Calculations with PBEsol in VASP 6.6.1 are used to find, among 14 crystals of space group C2/m that contain platinum, a crystal whose degree of spin polarisation near the Fermi level equals 56.6 % to within 2.0 %. Only one candidate is calculated at a time. The following table lists the mean nearest-neighbour distance of the candidates as determined in earlier calculations.

| candidate | mean nearest-neighbour distance (Å) |
|---|---|
| Ni6Pt | 2.45 |
| Fe2PdPt | 2.64 |
| Fe4Ni3Pt | 2.49 |
| Co3Pt2 | 2.53 |
| Fe5Pt2 | 2.53 |
| Ni7Pt | 2.47 |
| Ni2PdPt | 2.58 |
| Ca2VPtO6 | 2.03 |
| VPt2Te2Se4 | 2.54 |
| Co4NiPt2 | 2.46 |
| FePt3 | 2.68 |
| FeCo2Pt | 2.51 |
| Co2PtIr | 2.58 |
| Ni3Pt2 | 2.53 |

Earlier results for crystals of space group C2/m that contain platinum show that those with a larger mean nearest-neighbour distance mostly have a lower degree of spin polarisation near the Fermi level. This was used to guide the choice of candidates.

1. Starting with Ni7Pt, a value of 75.3 % is obtained.
2. This result is too high, so a crystal with a larger mean nearest-neighbour distance is taken next: Fe2PdPt, with a mean nearest-neighbour distance of 2.64 Å. It gives 58.5 %.

This crystal is thus the one sought, and no further candidates were calculated. In total, two runs were made.